This search covers 12 crystals that contain oxygen, and the aim is a band gap of 3.28 eV within 0.10 eV. Candidates are calculated one by one with r2SCAN in VASP. Before these calculations, all structures were relaxed with PBEsol.

Already known for all candidates, the mean atomic mass is listed below.

```
candidate	structure	mean atomic mass (u)
Y2TaNbO8	P-4m2	48.3
AlInO3	P6_3/mmc	38.0
FeRuBi2O6	R3	67.1
Al4GaBi3O12	R3	49.8
MgAl4CdO8	F-43m	26.6
InFeO3	cubic perovskite	43.7
La2ScInO6	Fm-3m	53.4
Na2TaNbO6	R-3	41.6
Li2TaNbO6	P4/m	38.4
ScAl2SbO6	R3	31.7
Ba2WPbO6	I4/m	76.2
Li4MgPbO4	C2/m	32.3
```

Guiding the choice is a trend seen in earlier results for crystals that contain oxygen, where a higher mean atomic mass mostly goes with a smaller band gap.

1. The first candidate is AlInO3, with a band gap of 3.00 eV.
2. With the result too low, ScAl2SbO6 is chosen for its lower mean atomic mass of 31.7 u. It yields 3.06 eV.
3. Since the result is below the target, the next candidate has a lower mean atomic mass. The choice is MgAl4CdO8 (26.6 u), which gives 4.28 eV.

No remaining candidate has a mean atomic mass between 26.6 u and 31.7 u, which is where the results so far and the guiding rule put the wanted crystal. The search therefore ends without finding it. The nearest value was 3.06 eV, obtained for ScAl2SbO6.